# Looking for a target minimum direct gap among sheets that contain platinum

So we have 10 sheets that contain platinum to pick from. Target minimum direct gap: 0.85 eV, tolerance 0.04 eV. Calculations are LDA in SIESTA 5.4.2, one crystal at a time. Here is what earlier calculations give for the mean nearest-neighbour distance of each candidate.

```
candidate                            form  mean nearest-neighbour distance (Å)
PtSe2       parallel, Se over a deeper Se                                2.515
Pt2SnSe3S3                   single layer                                2.437
PtSnSe4                      single layer                                2.554
ZrPtSnSe6                    single layer                                2.571
HfPtTe2Se2                   single layer                                2.598
PtSnSe2S2                        2 layers                                2.463
PdPtS4                       single layer                                2.363
PtAsF                        single layer                                2.315
PtSeS                        single layer                                2.414
Pt3Se5S                          2 layers                                2.468
```

Earlier results on sheets that contain platinum tell us something. Mean nearest-neighbour distances and minimum direct gaps mostly move in opposite directions there. A larger mean nearest-neighbour distance points to a smaller minimum direct gap. That guides the search.

Start with Pt2SnSe3S3. It comes out at 1.37 eV. That's above the target. We go for a larger mean nearest-neighbour distance: PtSe2, with 2.515 Å. Result: 0.83 eV. That matches 0.85 eV. This is the one. It took two runs.